Screening crystals of three elements for a target maximum zone-centre phonon frequency without LO shift

The aim is to find, among 11 crystals of three elements, a crystal whose maximum zone-centre phonon frequency without LO shift is 629.16 cm⁻¹, to within 30.00 cm⁻¹. Candidates are calculated one after the other using PET-OMAD-S in UPET. The table below gives the known mean atomic mass for each candidate.

```
candidate	mean atomic mass (u)
BaMg2Sb2 (P-3m1)	85.89
InTlS2 (I4/mcm)	95.83
Ca4CCl4 (I4/mmm)	34.90
GePb4C5 (R3m)	96.15
NaYSe2 (R-3m)	67.46
Zr3CN2 (C2/m)	52.28
CaRu2P2 (I4/mmm)	60.83
TaNbW2 (P4/mmm)	160.38
Al5P4N (Imm2)	27.28
MgAuSn (half-Heusler)	113.33
AgBS2 (R3m)	45.70
```

For crystals of three elements, earlier results point to a simple pattern: the mean atomic mass and the maximum zone-centre phonon frequency without LO shift tend to move in opposite directions. A higher mean atomic mass mostly means a lower maximum zone-centre phonon frequency without LO shift, and the choice follows from that.

The first candidate is InTlS2, and its maximum zone-centre phonon frequency without LO shift comes out as 328.57 cm⁻¹. The value falls short, so the search turns to NaYSe2, whose mean atomic mass is lower at 67.46 u. Its result is 213.68 cm⁻¹. With NaYSe2, the result went the wrong way. The mean atomic mass alone does not decide the outcome, and the search carries on. Since the result is below the target, a crystal with a lower mean atomic mass comes next. Al5P4N, at 27.28 u, gives 635.95 cm⁻¹. That matches 629.16 cm⁻¹ within the tolerance, so this crystal is the one sought, found after three runs.